The task is to find, among 11 point defects in crystals that contain indium, one with a change in volume per atom of 1.705 % to within 0.100 %. Candidates are calculated one by one with PBE+D3(BJ) in the unnamed plane-wave code. Values of the distance to the site's neighbours from earlier calculations are given for each candidate in the table below.

```
candidate	crystal structure	defect	mean distance to neighbours (Å)
In8TeSe6S	Cm	6.25% Zn	2.526
In2TeSe	P1	S-doped, cell of 32 atoms	2.636
Ga2In2Se3S	P3m1	P-doped, cell of 32 atoms	2.383
GaInTeSe	R3m	6.25% Si	2.599
GaInSe2	Pm	Mg-doped, cell of 32 atoms	2.609
GaInS2	P-6m2	6.25% Br	2.855
Ga3InSe3S	P3m1	8.33% Cd	2.594
Ga3InSe4	P3m1	Te-doped, cell of 32 atoms	2.781
Ga3InTe2Se2	P3m1	11.1% Sn	2.678
GaIn7TeSe7	P3m1	Sb-doped, cell of 64 atoms	2.783
Ga3InSeS3	P3m1	I-doped, cell of 32 atoms	2.813
```

The choice is guided by earlier results for point defects in crystals that contain indium, in which a larger distance to the site's neighbours is mostly accompanied by a larger change in volume per atom.

The first calculation, for GaInS2 with 6.25% Br, yields 2.287 %. The result exceeds the target. The next candidate is therefore Sb-doped GaIn7TeSe7, whose distance to the site's neighbours is smaller at 2.783 Å, and it yields 0.352 %. Drawing a straight line through the two latest results gives a distance to the site's neighbours of roughly 2.833 Å. I-doped Ga3InSeS3, with 2.813 Å, is nearest among those remaining and returns 1.882 %. The search ended without a match. On the results so far and the rule that guided the search, the wanted crystal should have a distance to the site's neighbours between 2.783 Å and 2.813 Å, but none of the untried candidates falls within that range. The closest result was that of I-doped Ga3InSeS3, at 1.882 %.